The aim is to find, among 11 crystals of space group Pc that contain nitrogen, a crystal whose minimum direct gap is within 0.09 eV of 3.90 eV. Each candidate is calculated in turn with PBE in VASP 6.6.1. The volume per atom of each candidate, known from earlier calculations, is listed below.

```
candidate  volume per atom (Å³)
Cd2SiSnN4                 14.05
Ga3AlN4                   11.48
Mg2GeSnN4                 13.17
Cd2SiGeN4                 12.85
HfCd2SiN4                 14.00
Mg2SiSnN4                 12.50
YGa3N4                    13.16
MgZnSi2N4                 10.70
Mg2SiGeN4                 11.43
Zn2SiSnN4                 12.18
ZrWN2O2                   11.28
```

Earlier results for crystals of space group Pc that contain nitrogen show that those with a larger volume per atom mostly have a smaller minimum direct gap, which guides the choice. First, HfCd2SiN4 is calculated, giving 1.71 eV. Being too low, the result calls for a smaller volume per atom. Mg2SiGeN4, with 11.43 Å³, gives 3.48 eV. A straight line through the last two points gives a volume per atom of about 10.82 Å³. We take MgZnSi2N4, whose volume per atom of 10.70 Å³ is nearest among those left, and obtain 3.87 eV. The search therefore ends here, with this crystal as the one sought.